The task is to find the strain along [1-100] under uniaxial stress at which MoAsI (R3m) has a Fermi velocity of 3.474 ×10⁵ m/s, to within 0.005 ×10⁵ m/s. I use PBE+D3(BJ) in GPAW for the runs. The available settings are -1, 0, +1 and +2 %. I cannot run the calculation at any other value.

My first run is at 0 % and gives 3.542 ×10⁵ m/s. The value is above the target. With a single run I cannot tell which direction lowers it, so I try +2 % next and get 3.473 ×10⁵ m/s. This result is close enough to the target of 3.474 ×10⁵ m/s, and I end the search after two runs. An interpolation between the runs puts the exact value of 3.474 ×10⁵ m/s at about +1.97 %.